Which of 13 crystals that contain aluminium has a bulk modulus of 217.20 GPa, within 8.00 GPa? The bulk modulus was calculated with SevenNet-l3i5+D3(BJ) in SevenNet, one candidate at a time.

The volume per atom of each candidate is known from earlier calculations and listed below.

| candidate | volume per atom (Å³) |
|---|---|
| Sc5AlN6 (P2/m) | 10.8 |
| AlIn3As4 (P3m1) | 27.1 |
| ScAl3O6 (R3) | 9.3 |
| Al2PO5 (P-1) | 9.9 |
| Al4TeSeS2 (P3m1) | 24.8 |
| AlIn4As4P (Cm) | 26.7 |
| GaAlP2 (P3m1) | 20.2 |
| AlGaBi2O6 (R3) | 11.5 |
| Al4Te2SeS (P3m1) | 27.8 |
| Al4GeO8 (C2/m) | 10.0 |
| Al4GaP5 (I-4) | 20.2 |
| Ba2TaAlO6 (P4/mmm) | 13.0 |
| LaY2AlO6 (R3) | 12.8 |

For crystals that contain aluminium, previous calculations suggest a simple rule: where the volume per atom is larger, the bulk modulus is mostly lower. The next candidate is picked accordingly. Starting with Al4GeO8, the calculated bulk modulus is 172.77 GPa. That is too low, so a crystal with a smaller volume per atom comes next: ScAl3O6, with a volume per atom of 9.3 Å³. It gives 219.24 GPa. That settles it. This crystal is the one looked for, after two runs in total.